Among 11 crystals that contain barium, the one with a formation energy of −3.24 eV/atom, within 0.10 eV/atom, is sought. The formation energy is calculated for one candidate at a time with PBEsol in SIESTA. The candidates are listed below together with their volume per atom, taken from earlier calculations.

| candidate | structure | volume per atom (Å³) |
|---|---|---|
| Ba3Ga2O6 | I4/mmm | 15.43 |
| BaSrHN | Cm | 20.59 |
| Ba2NbBiO6 | P4/mmm | 15.75 |
| Ba4NaSb3O | I4/mcm | 34.03 |
| BaSrZr2O6 | Amm2 | 14.40 |
| BaSnC2S2N2Cl2 | Pm | 21.11 |
| Ba2ClF3 | R3m | 23.67 |
| Ba2HfTiO6 | P4/mmm | 13.48 |
| Ba2SrZr2SnO9 | Cmmm | 14.31 |
| Ba2WO5 | Pnma | 15.08 |
| Ba2TaBiO6 | I4/m | 15.68 |

Candidates were chosen with reference to earlier results for crystals that contain barium, which show that a larger volume per atom mostly goes with a higher formation energy. For Ba2WO5, the first candidate, the formation energy is calculated to be −2.93 eV/atom. A crystal with a smaller volume per atom is required because the result lies above the target. Ba2HfTiO6, with a volume per atom of 13.48 Å³, is calculated next and gives −3.56 eV/atom. Assuming a linear relation between the last two points, the target corresponds to a volume per atom of roughly 14.29 Å³. Among the candidates left, Ba2SrZr2SnO9 is closest at 14.31 Å³, and it yields −3.20 eV/atom. This is within the tolerance of the target, −3.24 eV/atom, and this crystal is therefore identified as the one sought. The search ended after three runs.